I had 10 crystals of space group F-43m that contain gallium and wanted one with an elastic constant C12 of 20 GPa, give or take 3 GPa. Using PET-MAD-S 1.6 in UPET, I calculated the elastic constant C12 for one candidate after another.

Before choosing, it helps to look at the mean nearest-neighbour distance of the candidates, which earlier calculations have already supplied. The table below gathers them.

| candidate | mean nearest-neighbour distance (Å) |
|---|---|
| KGaIn2 | 3.2668 |
| KAl2Ga | 3.0480 |
| GaAgAu2 | 2.8216 |
| CaLiGa2 | 2.9057 |
| GaW4Te8 | 2.6340 |
| KMg2Ga | 3.2322 |
| TiGaAgPd | 2.7251 |
| GaW4Se8 | 2.4497 |
| Li2GaAu | 2.6759 |
| KGaHg2 | 3.2366 |

Among crystals of space group F-43m that contain gallium, earlier results suggest that a larger mean nearest-neighbour distance mostly goes with a lower elastic constant C12. That gave me a way to choose. I started with KAl2Ga, which gives 27 GPa. The result is above the target, so I picked KMg2Ga, whose mean nearest-neighbour distance is larger at 3.2322 Å. It gives 21 GPa. That value is what I was looking for, so the search ends with this crystal.